For SiO2 (rutile), we ask which pressure gives a density of 4.140 g/cm³, with a tolerance of 0.006 g/cm³, and answer it with PBE runs in SIESTA 5.4.2. Runs can be performed at 0, 2.5, 5 and 7.5 GPa, but not at any intermediate setting.

A first run at 0 GPa gives 4.099 g/cm³. Given that pressure raises the density, we step from a result that is too low to 2.5 GPa. There we find 4.139 g/cm³. This is within the tolerance, so the search ends here after two runs.